**Finding the pressure that gives MoSi2 (I4/mmm) the wanted minimum optical phonon frequency**

Here we search for the pressure that gives MoSi2 (I4/mmm) a minimum optical phonon frequency of 278.38 cm⁻¹, within 0.80 cm⁻¹. Each run is a calculation with PET-OMAD-S in UPET. Only the settings 0, 1.5, 3, 4.5 and 6 GPa can be used for the runs, so we have to pick from this list.

For a start, we try 6 GPa, which gives 290.58 cm⁻¹. Here is what we know so far: the first run used the end of the range, and its value is too high. The remaining settings all lie on one side of it. Trying 4.5 GPa next, we get 286.59 cm⁻¹. A straight line through the last two runs reaches the target at about 1.4 GPa. The nearest setting available is 1.5 GPa, and it gives 278.37 cm⁻¹. This falls within the tolerance, so the search is finished.